The task is to find the strain along [100] under uniaxial stress at which GeSn3O8 (C2/m) has a band gap of 0.472 eV, within 0.010 eV. The calculations are carried out with PBEsol in SIESTA 5.4.2. The crystal structures had been relaxed with PBE before these calculations were carried out. Calculations are possible at -4.5, -3, -1.5 and 0 %, but not at any setting in between.

We start at 0 %, which gives 0.282 eV.

At the extreme setting the value is too low. With no setting further out to try, the search has to continue on the opposite side, and -1.5 % is the next candidate. Its result is 0.366 eV.

From a straight line through the two most recent points, the target lies near -3.4 %. At -3 %, the nearest available setting, the result is 0.473 eV.

This is within the tolerance, so the search stops here.